The question here is which of the 12 crystals that contain zirconium comes to a density of 6.35 g/cm³, to within 0.20 g/cm³. Calculations are done one candidate at a time, with PBE in CP2K 2026.2. The mean atomic mass of each candidate is already known and is listed below.

```
candidate            mean atomic mass (u)
ZrMo5N6 (C2/m)                       54.6
Sr3Zr2SnO9 (P4/mmm)                  47.2
SrZr3Pb2O9 (Amm2)                    61.3
Zr2HfSn3O9 (Cmmm)                    57.4
Sc2ZrAs2S2 (Pmmm)                    56.4
PbZrO3 (I4/m)                        69.3
ZrNb3 (Cmmm)                         92.5
ZrTaC2 (P-3m1)                       74.0
ZrTiSi4 (C2/m)                       41.9
ZrCoH3 (Cmcm)                        30.6
Zr2HfPb3O9 (Cmmm)                    75.1
ZrGa (WC type)                       80.5
```

Earlier results for crystals that contain zirconium show that those with a higher mean atomic mass mostly have a higher density, and this guided the choice of candidates. The first candidate is Zr2HfPb3O9, with a density of 8.51 g/cm³. With the result too high, the next choice is ZrMo5N6, which has a lower mean atomic mass (54.6 u). The calculation gives 8.60 g/cm³. Against expectation, ZrMo5N6 took the result away from the target. Clearly more than mean atomic mass is involved. The search proceeds with the remaining candidates. As the result exceeds the target, the next candidate has a lower mean atomic mass. ZrCoH3 (30.6 u) yields 6.35 g/cm³. As this is close enough to the target of 6.35 g/cm³, no further crystals were examined.